Among 10 crystals of three elements, one with a maximum zone-centre phonon frequency without LO shift of 270.4 cm⁻¹ within 20.0 cm⁻¹ is searched for. Each candidate is calculated in turn with MACE-MPA-0 using MACE.

For each candidate, the known mean atomic mass is given in the following table.

| candidate | mean atomic mass (u) |
|---|---|
| TiSnSe4 (I-4m2) | 80.41 |
| Ni2SiGe (P2_1/c) | 54.53 |
| Fe4CoNi (Amm2) | 56.83 |
| InCuAu (P3m1) | 125.11 |
| Zn2TeSe (R-3m) | 84.33 |
| AlPO4 (I-4) | 20.33 |
| TaNbSe8 (P422) | 90.56 |
| GaB6P7 (R3m) | 25.10 |
| Mg5CuO6 (P2/m) | 23.42 |
| VFeAs2 (Pmn2_1) | 64.16 |

For crystals of three elements, earlier calculations indicate that the maximum zone-centre phonon frequency without LO shift is mostly lower where the mean atomic mass is higher. Candidates are selected with this in mind.

The search starts with Zn2TeSe, for which 151.8 cm⁻¹ is obtained. Too low. A lower mean atomic mass is chosen next, that of VFeAs2 (64.16 u), which yields 241.3 cm⁻¹. A linear estimate from the last two results places the target near a mean atomic mass of 57.60 u. The closest remaining candidate, Fe4CoNi at 56.83 u, yields 277.4 cm⁻¹. The search among the crystals ends here, since this one fulfils the condition.